Search over 14 crystals that contain hafnium for a volume per atom of 23.73 Å³ within 0.70 Å³. Method: PBE in VASP 6.6.1, one candidate per run. Already available for all candidates is the mean atomic mass:

| candidate | mean atomic mass (u) |
|---|---|
| HfSi (zinc blende) | 103.3 |
| Hf3SnS4 (Pmmm) | 97.8 |
| HfTeO4 (P6/mmm) | 61.7 |
| HfC (wurtzite) | 95.3 |
| Hf2Br3 (R-3c) | 119.3 |
| HfSnSe4 (P4/mmm) | 102.2 |
| Hf2BeCN2 (P4/mmm) | 67.7 |
| ZrHf2C3 (P-3m1) | 80.7 |
| Mg3Hf (Pmm2) | 62.9 |
| Hf4C3 (P6/mmm) | 107.1 |
| Hf4Te (Fd-3m) | 168.3 |
| HfB3 (R-3c) | 52.7 |
| HfBe2Si2 (P-1) | 50.5 |
| ZrHf2Ge3 (P6/mmm) | 111.0 |

For crystals that contain hafnium, earlier results link a higher mean atomic mass mostly to a larger volume per atom. The next candidate is picked accordingly.

1. Hf2BeCN2 comes first and yields 10.91 Å³.
2. Too low. Next is Hf2Br3, whose mean atomic mass is higher (119.3 u). Result: 23.28 Å³.

This crystal is therefore the answer, found after two runs.